# Search over strain along [110] under uniaxial stress for the wanted band gap of Ba2HfTiO6 (P4/mmm)

The question for Ba2HfTiO6 (P4/mmm) is at which strain along [110] under uniaxial stress its band gap reaches 2.52 eV, within 0.01 eV. We are answering it with PBE+U calculations in SIESTA. All geometries come from an earlier relaxation with PBEsol. The available settings are 0, +0.8, +1.6 and +2.4 %, and nothing in between can be run.

First up is the run at 0 %, which gives 2.57 eV.

A value that is too high from the very end of the range narrows things down to one side. Our next run therefore used +0.8 %, and it returned 2.53 eV.

This meets the target of 2.52 eV within the tolerance, and the search is finished.